We searched for the biaxial strain in the (0001) plane at which ScNbC2 (R-3m) had a mean nearest-neighbour distance of 2.2585 Å, allowing a deviation of 0.0010 Å. All runs used MACE-MPA-0 in MACE. We could only run calculations at -1, -0.5, 0, +0.5 and +1 %, so we limited the search to these settings.

Our first run was at 0 %. It gave 2.2677 Å. We were too high at this stage. Since stretching a crystal usually moves its atoms apart, we moved to −0.5 %, on the side that should correct this. That run gave 2.2628 Å. The last two runs defined a straight line, which met the target at about −0.94 %. We chose −1 % as the nearest setting, and it gave 2.2581 Å. The run at −1 % gave 2.2581 Å, which met the target. In total we made three runs.